### Search of crystals with the Heusler structure for a set value of elastic constant C12

The aim is to find which of 13 crystals with the Heusler structure has an elastic constant C12 of 341.00 GPa, to within 8.00 GPa. The elastic constant C12 is calculated with MACE-MPA-0 in MACE, one candidate at a time. Previous calculations give the volume per atom for each of the candidates. These values are set out in the table that follows.

```
candidate  volume per atom (Å³)
TaAlFe2                    12.9
MnMo2Si                    13.4
CsNa2Bi                    35.4
Li2MgPb                    20.2
FeCo2Si                    11.1
TiHgPt2                    17.2
AgPd2Sn                    17.3
LiGa2Ag                    16.8
CoAg2Bi                    19.5
TiFe2C                      9.4
Ni2MoSn                    14.2
NiAg2Sn                    17.2
LiCrRu2                    12.3
```

For crystals with the Heusler structure, previous results indicate that the volume per atom and the elastic constant C12 tend to move in opposite directions, a larger volume per atom mostly accompanying a lower elastic constant C12. The next candidate is chosen with this in mind. Beginning with MnMo2Si, the result is 201.37 GPa. The result is below the target, which points to a crystal with a smaller volume per atom. TiFe2C, whose volume per atom is 9.4 Å³, gives 339.41 GPa. This is the crystal sought, as its value is close enough to 341.00 GPa.